For HfTiIr2Si4 (Pm), the strain along [010] under uniaxial stress is varied until the volume per atom reaches 14.60 Å³ within 0.01 Å³, with each run calculated by r2SCAN in VASP 6.6.1. The choice is limited to -3, -2, -1 and 0 %, because runs were possible only at these settings.

The first run, at 0 %, gives 14.74 Å³.
Up to this point the value was too high. It is known that stretching a crystal usually gives it more volume, so the search moved to -1 % and obtained 14.68 Å³.
A straight line through the last two runs reaches the target at about -2.3 %. The nearest available setting is -2 %, which gives 14.63 Å³.
The last two runs give a linear estimate of about -2.6 %. The nearest setting to this is -3 %, where the result is 14.58 Å³.
No available setting meets the target. The results for -3 % and -2 % enclose 14.60 Å³, yet both lie outside the tolerance. Of these, -3 % comes closest with 14.58 Å³. Interpolating in a straight line gives about -2.6 % for the setting that would match.